**Locating a prescribed shear modulus within a set of crystals that contain calcium**

Out of 10 crystals that contain calcium, one is sought whose shear modulus equals 108.5 GPa within 3.0 GPa. The shear modulus is computed candidate by candidate with MACE-MPA-0+D3(BJ) in MACE.

The starting point is the formation energy of each candidate, taken from earlier calculations. The table lists them.

| candidate | structure | formation energy (eV/atom) |
|---|---|---|
| CaMg2I6 | C2/m | -1.5892 |
| SrCaHf2O6 | Cmmm | -3.6079 |
| Ba2CaTi3O9 | P-3m1 | -3.3051 |
| Ca6Si2SO | C2/m | -1.2868 |
| Sr2Ca2As2O | I4/mmm | -1.6509 |
| SrCaO4 | C2/m | -2.1855 |
| SrCa2Te3 | P-3m1 | -1.7197 |
| CaSn3Se2S2 | P4/mmm | -0.9292 |
| CaBeO4 | P2_1/c | -1.7271 |
| CaZnO2 | R3m | -2.2196 |

For crystals that contain calcium, the shear modulus has mostly decreased as the formation energy increased in earlier results. The choice of the next candidate follows this pattern.

The search starts with CaSn3Se2S2, which gives 20.9 GPa.

The target lies above this value. The next crystal should have a lower formation energy, and Ba2CaTi3O9, at -3.3051 eV/atom, is chosen. Its result is 106.9 GPa.

It meets the target of 108.5 GPa within the tolerance. The search ends after two runs.